Which biaxial strain in the (11-20) plane brings the volume per atom of BaCd2P2 (P-3m1) to 26.10 Å³, within 0.10 Å³? Calculations with PBEsol in CP2K 2026.2 can answer this. No settings other than -3, -1.5, 0, +1.5 and +3 % can be used for the runs.

At 0 %, the calculation gives 25.03 Å³. At this point the result is too low. It is known that stretching a crystal usually gives it more volume, so the search moves to +1.5 %. This gives 25.56 Å³. Drawing a straight line through the two most recent points puts the target near +3.0 %, so the next run is at +3 %, the closest setting available, and it yields 26.11 Å³. The target is met at +3 %, where the calculation gives 26.11 Å³. In total, three runs were made.